**Selecting from crystals that contain selenium by Debye temperature**

The question is which of 15 crystals that contain selenium has a Debye temperature of 101 K, within 6 K. The Debye temperature is calculated for one candidate at a time with PET-MAD-S 1.6 in UPET 0.3.1. The following table lists the candidates with their previously known mean atomic mass.

| candidate | mean atomic mass (u) |
|---|---|
| ZnPbSe2 (R-3m) | 108 |
| SnPb3Se4 (Pm-3m) | 132 |
| Mg3Zn3Te5Se (P3m1) | 82 |
| CdAg2SnSe2S2 (P1) | 84 |
| Ge4Sn3Te6Se (Cm) | 107 |
| Hg5SeS4 (R3m) | 121 |
| MgCu5Se3S3 (P3m1) | 56 |
| TaNbTl6Se8 (P-43m) | 133 |
| CdPbSe2 (R-3m) | 119 |
| Mg3Zn6Cd3Se8S4 (Cm) | 65 |
| Pb4Te2SeS (C2/m) | 149 |
| Zn4Te2SeS (P3m1) | 78 |
| Zn6Se5S (Cm) | 68 |
| Zn3CdTeSe2S (Pmm2) | 78 |
| Mg5TeSe2S2 (I4mm) | 47 |

Among crystals that contain selenium, earlier results indicate that a higher mean atomic mass mostly goes with a lower Debye temperature. The search uses this as a guide. For Mg3Zn3Te5Se, the first candidate, the result is 211 K. Because the result lies above the target, the choice falls on a crystal with a higher mean atomic mass, namely TaNbTl6Se8 (133 u). The calculated value is 98 K. The target is met by TaNbTl6Se8, with 98 K, after two runs.